Search for the biaxial strain in the (111) plane that gives AlP (zinc blende) a target density

The search concerns AlP (zinc blende): which biaxial strain in the (111) plane gives a density of 2.331 g/cm³, within 0.005 g/cm³? It is carried out with PBE in ABINIT. Calculations are possible at -1.6, -0.8, 0, +0.8 and +1.6 % and at no other setting.

The search begins at +1.6 %, which gives 2.248 g/cm³. The value so far is too low. Since stretching a crystal usually lowers its density, 0 % was run next. It gave 2.301 g/cm³.

A straight line through the two latest results meets the target at about -0.91 %. The setting -0.8 % is taken as nearest and gives 2.329 g/cm³. With this, the target of 2.331 g/cm³ is matched within the tolerance. The search ends here.